# Which of the crystals of space group I4/mmm has the elastic constant C13 we are after?

We have 9 crystals of space group I4/mmm and want the one with an elastic constant C13 of 34.91 GPa, allowing 4.00 GPa. The elastic constant C13 is calculated with LDA in VASP for one candidate at a time.

From earlier calculations we already know the volume per atom of every candidate. Here they are:

```
candidate	volume per atom (Å³)
Al3W2	15.0
NbMo2	15.8
Si	20.9
Mg5SeS4	17.5
Ga	17.0
C	5.8
KLi2BN2	11.0
Li2P2C	22.7
Ge	23.6
```

We pick candidates with one trend in mind. In earlier results for crystals of space group I4/mmm, a larger volume per atom mostly came with a lower elastic constant C13. First we calculate C and obtain 75.19 GPa. We need a lower result, which points to a larger volume per atom. KLi2BN2, with 11.0 Å³, gives 41.15 GPa. Since we are above the target, we move to a larger volume per atom and try NbMo2, with a volume per atom of 15.8 Å³. This gives 165.99 GPa. NbMo2 does not follow the rule of thumb and moves us away from the target. The volume per atom is only a rough guide, so we carry on. We need a lower result, which points to a larger volume per atom. Ge, with 23.6 Å³, gives 36.56 GPa. That is close enough to the target of 34.91 GPa, so the search ends with this crystal after four runs.